The question addressed is which number of layers gives AuBr (P4_2/ncm) a band gap of 1.54 eV to within 0.02 eV. The answer comes from a series of PBE+D3(BJ) calculations in VASP. No runs can be made between the listed settings, which are 1, 2, 3 and 5 layers.

The search begins at 3 layers, where the calculation gives 1.61 eV. The value lies above the target. Since one run alone does not reveal the direction, a second run is made at 5 layers, which gives 1.55 eV. This meets the target of 1.54 eV: at 5 layers the value is 1.55 eV, after two runs in total.